Adjusting the biaxial strain in the (111) plane to obtain a chosen strain normal to the plane for Na3ClO (Pm-3m)

At which biaxial strain in the (111) plane does the strain normal to the plane of Na3ClO (Pm-3m) come to -1.393 %, within 0.200 %? This is determined here by calculations with PBEsol+D3(BJ), carried out in GPAW. Runs can be performed at -2, -1, +1 and +2 %, and at no settings in between.

Starting from -2 %, the first result is 1.607 %. At this point the result is too high. It is known that a crystal that is stretched in a plane usually gets thinner across it. This points the search toward +1 %, where the value is -0.749 %. A straight line through the last two runs reaches the target at about +1.8 %. The nearest available setting is +2 %, which gives -1.453 %. Since this falls within the tolerance, the search is finished.